Which of the sheets that contain sulfur has the wanted interlayer binding energy

The question was which of these 8 sheets that contain sulfur has an interlayer binding energy of 0.175 J/m², give or take 0.003 J/m². I ran the candidates one by one with LDA in VASP.

Earlier calculations give the layer spacing for each candidate:

| candidate | form | layer spacing (Å) |
|---|---|---|
| WSeS | turned 180°, S over a hollow | 6.3815 |
| ZrS2 | turned 180°, S over S | 6.1965 |
| MoTeS | turned 180°, S over Te | 7.1365 |
| SnS2 | turned 180°, S over a deeper S | 5.7246 |
| WS2 | parallel, S over W | 6.0691 |
| ZrSeS | parallel, Se over Zr | 6.0102 |
| NbSeS | parallel, Se over a hollow | 6.0265 |
| GaInS2 | turned 180°, S over a hollow | 7.7453 |

The choice follows a trend seen for sheets that contain sulfur: where the layer spacing is larger, the interlayer binding energy is mostly lower.

The first candidate was WSeS. Its interlayer binding energy came out at 0.154 J/m².

That falls short. A crystal with a smaller layer spacing should help, so I ran ZrS2, whose layer spacing is 6.1965 Å. It gave 0.111 J/m².

With ZrS2 the result moved the wrong way. So layer spacing isn't the only factor. I continued from there. Since the value falls short of the target, the next candidate should have a smaller layer spacing. I chose SnS2 (5.7246 Å) and obtained 0.173 J/m².

That matches 0.175 J/m² within the tolerance. This is the one. It took three runs.